Which of 12 crystals that contain tellurium has an effective hole mass of 0.390 mₑ within 0.010 mₑ? To answer this, candidates were calculated one after another using PBEsol as implemented in VASP. The table below gives the band gap of each candidate, taken from earlier calculations.

\begin{tabular}{lr}
\hline
candidate & band gap (eV) \\
\hline
Mg3Hg2Te5 (I-4m2) & 0.674 \\
MgZnCd2Te4 (Amm2) & 0.957 \\
Zn2Be2Te3S (Cm) & 1.273 \\
Zn3TeS2 (R3) & 0.991 \\
Zn2HgTe3 (I-4m2) & 0.393 \\
Cd4TeSe2S (P-42m) & 0.433 \\
Mg8Hg4Te7Se4S (P3m1) & 0.302 \\
Zn5Te2Se2S (Imm2) & 0.983 \\
NaLiGa2Te4 (I-4) & 1.603 \\
Li2HgSiTeSe3 (Cm) & 0.880 \\
Mg2HgTe2S (P3m1) & 0.616 \\
Mg8Hg4TeSe4S7 (P3m1) & 0.603 \\
\hline
\end{tabular}

Previous results for crystals that contain tellurium show a general tendency for the effective hole mass to be larger when the band gap is larger, and candidates were chosen with this in mind.

We began with Zn2Be2Te3S, obtaining an effective hole mass of 0.265 mₑ. The result is under the target, so we moved to NaLiGa2Te4, a crystal with a larger band gap (1.603 eV). Its value is 0.383 mₑ. This is the crystal sought, identified after two runs.